Search over biaxial strain in the (0001) plane for a target density in ZrHfMo4N6 (R3)

This search fixes the biaxial strain in the (0001) plane for which ZrHfMo4N6 (R3) reaches a density of 9.285 g/cm³, give or take 0.020 g/cm³. Calculations: PET-OMat-S, UPET. The setup allows runs at -1.6, -0.8, 0, +0.8 and +1.6 % and at no other settings.

We start at 0 % and get 9.485 g/cm³. The current value is too high. Because stretching a crystal usually lowers its density, the search continues with +1.6 % and gets 9.292 g/cm³. That is within the tolerance. The search takes two runs in total.